For BaSrZr2O6 (P4/mmm) we set out to find the strain along [100] under uniaxial stress at which its mean nearest-neighbour distance reaches 2.2616 Å, within 0.0005 Å, by calculation with rigid-ion Morse in LAMMPS. The calculations could only be carried out at -0.8, 0, +0.8 and +1.6 %, so the answer has to be read from these settings.

The first run, at 0 %, gave 2.2574 Å. Since stretching a crystal usually moves its atoms apart, and the value found so far was too low, the search shifted to +0.8 %, where the result was 2.2596 Å. From a linear estimate based on the last two runs we expected the target at about +1.53 %, so we ran at +1.6 %, the closest setting available, and obtained 2.2614 Å. This lies within the tolerance, so the search ended here after three runs.